Matching a required maximum zone-centre phonon frequency without LO shift within a set of crystals of space group I4_1/amd

Among 13 crystals of space group I4_1/amd, a crystal with a maximum zone-centre phonon frequency without LO shift of 998 cm⁻¹, within 30 cm⁻¹, was sought. Candidates were calculated one after another using PET-MAD-S 1.6 in UPET.

Earlier calculations had already given mean nearest-neighbour distance for every candidate. These values are listed below.

\begin{tabular}{lr}
\hline
candidate & mean nearest-neighbour distance (Å) \\
\hline
YPO4 & 1.6689 \\
NaAuS2 & 2.4623 \\
TiRu2 & 2.6351 \\
MgZnI4 & 3.2111 \\
MgWO4 & 1.8200 \\
LaSi2 & 2.6202 \\
ScInN2 & 2.2434 \\
Sn & 3.0454 \\
WPbO4 & 1.9082 \\
BaLi4P2 & 2.5185 \\
ScAuSe2 & 2.7167 \\
BaAg4N2 & 2.2766 \\
ZrTiC2 & 2.2126 \\
\hline
\end{tabular}

In earlier results for crystals of space group I4_1/amd, a lower maximum zone-centre phonon frequency without LO shift was mostly found where the mean nearest-neighbour distance was larger. This trend guided the search.

TiRu2 was calculated first and gave 277 cm⁻¹. To bring the value up toward the target, YPO4 was taken next for its smaller mean nearest-neighbour distance of 1.6689 Å. The result was 1016 cm⁻¹. Its result lay close enough to the target of 998 cm⁻¹, so this was the crystal that was looked for.